# Finding the pressure that gives GaAs (NiAs type) a target density

Using PBEsol in GPAW, we looked for the pressure at which the density of GaAs (NiAs type) equals 6.849 g/cm³ to within 0.040 g/cm³. The calculations can only be carried out at 0, 4, 8 and 12 GPa, so the answer has to come from among these settings.

Starting from 0 GPa, the result is 6.324 g/cm³. Our current value is too low. Physics points the way here: pressure raises the density. Following that, we moved to 4 GPa and obtained 6.610 g/cm³. A linear estimate based on the last two runs suggests about 7.3 GPa, so the next run is at 8 GPa, which comes out at 6.856 g/cm³. This meets the tolerance, and the search is finished.